At what pressure does the lattice parameter a of CrFeCoSi (F-43m) reach 5.48 Å, within 0.01 Å? Calculations with MACE-MPA-0 in MACE are used to answer this. Runs can be performed only at 0, 5, 10 and 20 GPa.

Starting at 0 GPa, one obtains 5.60 Å.

Given that pressure usually shortens the lattice parameters, a value that is too high points towards 10 GPa. The run at that setting gives 5.52 Å.

Further along in the same direction, at 20 GPa, the result is 5.46 Å.

Between the adjacent settings 10 GPa and 20 GPa the result passes through the target of 5.48 Å, but neither value is within the tolerance. The best available is 20 GPa, at 5.46 Å. By linear interpolation the target would be reached at about 16.7 GPa.